Find the biaxial strain in the plane normal to [001] for which the shortest interatomic distance of SnO (litharge) equals 2.233 Å, within 0.001 Å. The calculations use r2SCAN+rVV10 and run in the unnamed code. A calculation is possible at -0.49, -0.38, 0, +1.07, +1.21 and +1.8 %, but at no other setting.

First, a run at −0.38 %. This gives 2.212 Å. The value so far is too low. We know that stretching a crystal usually moves its atoms apart. So the next setting is 0 %, on the side this points to. It gives 2.216 Å. Draw a straight line through the last two results. It meets the target near +1.61 %. We run at +1.8 %, the closest setting. The result is 2.233 Å. The result lies within the tolerance. We are done after three runs.